At which biaxial strain in the (001) plane does the density of AlGaIn2O6 (Cm) reach 6.03 g/cm³, within 0.01 g/cm³? Calculations with MACE-MPA-0+D3(BJ) in MACE 0.3.16 answer this. The choice of setting is restricted to -3, -2, -1 and 0 %.

At 0 %, the first result is 5.94 g/cm³.

So far the value is too low, and stretching a crystal usually lowers its density. This points to −2 %, which gives 6.12 g/cm³.

A straight line through the last two runs reaches the target at about −1.0 %. The nearest available setting, −1 %, gives 6.03 g/cm³.

This meets the target within the tolerance, and no further runs are needed.